Which biaxial strain in the (001) plane gives TiO2 (I4_1/amd) a strain normal to the plane of -2.769 % within 0.300 %? Calculations with r2SCAN+D3(BJ) in the unnamed code answer this. Only -2, -1, +1 and +2 % can be used as settings for the runs.

Starting from -1 % gives 1.542 %. The value so far is too high. Since a crystal that is stretched in a plane usually gets thinner across it, the next run uses +1 %, which gives -1.399 %. The last two runs, joined by a straight line, point to about +1.9 %. At +2 %, the nearest setting available, the result is -2.655 %. The search ends at +2 %, which gives -2.655 % and so meets the target.

All runs described above are listed below in the order they were made.

```
strain (%)  normal strain (%)
-1                      1.542
1                      -1.399
2                      -2.655
```